Among 11 crystals that contain tantalum, we look for one whose band gap comes to 2.38 eV, allowing 0.20 eV either way. We calculate the band gap with LAK in VASP, one crystal at a time. These calculations did not relax the structures themselves. The structures had already been relaxed with PBE.

To guide the search, we can use the mean atomic mass, which is known for all candidates. Here it is:

```
candidate,structure,mean atomic mass (u)
BaSrTa2O6,Amm2,68
Sr2LaTaAs4,C2/m,99
TaVO5,Pmc2_1,45
TaMoN2,P-6,76
LaTaSi2O8,I-4,42
TaSbO5,I4mm,55
Ta3Al2W3C4,P-3m1,100
YScTaNbO8,C2,45
Lu2TaNbO8,C2,63
TaNbP2,Pmm2,84
TaNbAg2O6,R3,59
```

Among crystals that contain tantalum, a higher mean atomic mass mostly goes together with a smaller band gap, as earlier results show. This gives us a useful hint for choosing the next candidate.

1. First we take Ta3Al2W3C4, for which the band gap is 0.00 eV.
2. Too low. So the next pick has a lower mean atomic mass. BaSrTa2O6, with 68 u, gives 0.00 eV.
3. Since the value is too low, a crystal with a lower mean atomic mass is chosen next. This is LaTaSi2O8, with 42 u, and it gives 3.64 eV.
4. A linear estimate from the last two results suggests a mean atomic mass of about 51 u. Among the crystals still left, TaSbO5 is nearest, at 55 u. Its result is 2.37 eV.

This matches the target of 2.38 eV, so this crystal is the one we were looking for. The search took four runs.